The question is which share of Si replaced by Sn brings the volume per atom of Si (diamond) to 25.931 Å³, within 2.000 Å³. Calculations with PBE in the unnamed code answer it. Runs are possible only at 0, 12.5, 62.5, 75 and 100 %.

At 12.5 %, the first result is 22.110 Å³. This undershoots the target. A second setting, 0 %, tests the direction. The result is 20.462 Å³.

The linear estimate from the last two runs is about 41 %. The closest setting on offer is 62.5 %. The result is 30.002 Å³. The search finds no suitable setting. 12.5 % and 62.5 % are adjacent, and 25.931 Å³ lies between their results. Both miss the tolerance. The best of the two is 12.5 %, at 22.110 Å³. A linear estimate places the target at about 37 %.